The target is an electron affinity of 1.094 eV, within 0.200 eV. The candidates are 14 films with (110) faces that contain fluorine. One candidate at a time is calculated with PBEsol in Quantum ESPRESSO.

Each candidate has a mean nearest-neighbour distance from earlier calculations. These values are collected in the table.

```
candidate          crystal structure                    film  mean nearest-neighbour distance (Å)
Li3Al3Br2F10(110)                  –  9 Å, Br at the surface                                1.790
BaZnF4(110)                   Cmc2_1                   8.0 Å                                2.075
CsF(110)                   rock salt                  10.5 Å                                2.863
K2SiF6(110)                    Fm-3m                   5.7 Å                                1.921
Cu5Cl3F2(110)                      –   9 Å, F at the surface                                2.098
SrF2(110)                   fluorite                   8.2 Å                                2.414
KF(110)                    rock salt                  11.3 Å                                2.570
CsRbNiF6(110)                  F-43m                   6.1 Å                                2.034
Cs2InAgF6(110)                 Fm-3m                   6.4 Å                                2.271
ZrNF(110)               half-Heusler                   3.6 Å                                2.044
LiVF4(110)                    I4_1/a                   5.1 Å                                1.889
RbNaF2(110)                   P4/mmm                   7.9 Å                                2.448
Li3Al3Cl2F10(110)                  –  9 Å, Cl at the surface                                1.772
LiAlF4(110)                    P-43m                  11.7 Å                                1.719
```

Earlier results for films with (110) faces that contain fluorine show a trend. Those with a larger mean nearest-neighbour distance mostly have a smaller electron affinity. This guides the choice of candidate.

The first candidate is Cs2InAgF6(110). Its electron affinity comes out as 3.787 eV.

This is above the target. The next candidate should have a larger mean nearest-neighbour distance. The choice is KF(110) (2.570 Å), which gives 0.821 eV.

The linear estimate from the last two results is a mean nearest-neighbour distance of roughly 2.542 Å. RbNaF2(110), with 2.448 Å, is the closest of those left, and its result is 1.031 eV.

This crystal is the one that was looked for.